Among 12 crystals of space group P-3m1, we looked for a density of 6.52 g/cm³, within 0.10 g/cm³. The density was computed with rev-vdW-DF2 in VASP for one candidate at a time. The table gives the mean atomic mass, known beforehand for all candidates.

```
candidate  mean atomic mass (u)
HfTiSe4                      90
VTeSe                        86
In2SeS2                      75
PtSn4Se10                    97
Sc2Ge2Se5                    70
FeH2O2                       18
TiSnTe4                     113
Ga2Ge2Te5                   103
Hf3TiSe8                    101
TaWSe4                      113
GeH                          37
Ge2As2O5                     42
```

The choice of candidates followed a trend from earlier results for crystals of space group P-3m1. In these, the mean atomic mass and the density mostly rise together.

For VTeSe, the first candidate, the density is 6.26 g/cm³. The result falls short of the target. PtSn4Se10, with its higher mean atomic mass of 97 u, gives 6.48 g/cm³. This crystal meets the target of 6.52 g/cm³, and the search ends.